Finding the biaxial strain in the (001) plane that gives TiTaSi4 (Amm2) the wanted volume per atom

At which biaxial strain in the (001) plane does the volume per atom of TiTaSi4 (Amm2) reach 14.661 Å³, within 0.030 Å³? To answer this I ran calculations with MACE-MPA-0 in MACE. Only the settings -0.75, 0, +0.75 and +1.5 % can be run, and no values in between.

The calculation at 0 %, the first of the series, gave 14.464 Å³.

With the result too low, I relied on the fact that stretching a crystal usually gives it more volume. That points towards +1.5 %, which gave 14.753 Å³.

A linear estimate from the last two runs places the target at about +1.02 %. I ran the nearest available setting, +0.75 %, and obtained 14.608 Å³.

No setting meets the requirement. The target of 14.661 Å³ lies between the results for +0.75 % and +1.5 %, which are neighbouring settings, but neither result is within the tolerance. The closer of the two is +0.75 %, with 14.608 Å³. A straight line between the two results reaches 14.661 Å³ at about +1.02 %.